To find the pressure at which Ge5Sn (P3m1) attains a mean nearest-neighbour distance of 2.505 Å, within 0.004 Å, we performed a series of PBE calculations with GPAW 26.7.0. Since runs are possible only at 0, 1.5, 3 and 6 GPa, the answer is restricted to these values.

At 0 GPa, the initial run gives 2.525 Å. It is known that pressure usually brings the atoms closer together. As the current result was too high, this pointed to 3 GPa as the next setting, and the run there gave 2.485 Å.

Drawing a straight line through the last two points suggests that the target is reached at roughly 1.5 GPa. At the nearest available setting, 1.5 GPa, the calculation yields 2.504 Å. The result is thus within the tolerance, and the search concluded after three runs in total.